**Finding the pressure that gives Si3Ge2 (Cm) the wanted lattice parameter c**

For Si3Ge2 (Cm), we search for the pressure that gives a lattice parameter c of 9.7947 Å, within 0.0060 Å. Each run uses GFN1-xTB in tblite 0.8.0. We pick the answer from 0, 1, 2 and 3 GPa, because those are the only settings we can run.

Starting at 0 GPa, we obtain 9.8346 Å. With the value too high, we turn to 1 GPa, because pressure usually shortens the lattice parameters. This run gives 9.7945 Å. This lies within the tolerance, so the search stops here after two runs.